The question is which of 14 crystals of space group Cc reaches a mean nearest-neighbour distance of 2.3511 Å, to within 0.0300 Å. Each candidate is calculated in turn using PET-MAD-S 1.6 in UPET 0.3.1. Below, the table lists the mean atomic mass of each candidate, which is already known.

```
candidate	mean atomic mass (u)
Si5GeSb8	85
AlAuS3	64
Ge2SnC3	50
Al3AsP2	36
AlAgSeS	61
Cu2GeS3	49
YAlGaN3	38
Ga3Sb2As	88
MgCd2TeS2	73
ZnHg2Te3	142
Cu3I2Br	87
Ga2BSb3	86
GaAgSeS	72
TiWO5	45
```

Among crystals of space group Cc, a higher mean atomic mass has mostly come with a larger mean nearest-neighbour distance in earlier results. The search used this to decide which candidate to try.

Starting with YAlGaN3, the calculated mean nearest-neighbour distance is 1.9583 Å. Because this is too low, we move to a higher mean atomic mass and calculate Si5GeSb8, whose mean atomic mass is 85 u. This gives 2.6021 Å. The last two results give a linear estimate of about 67 u for the mean atomic mass. Among the candidates left, AlAuS3 is closest with 64 u, and its result is 2.3515 Å. The search stopped here, since this crystal gives the required value within the tolerance.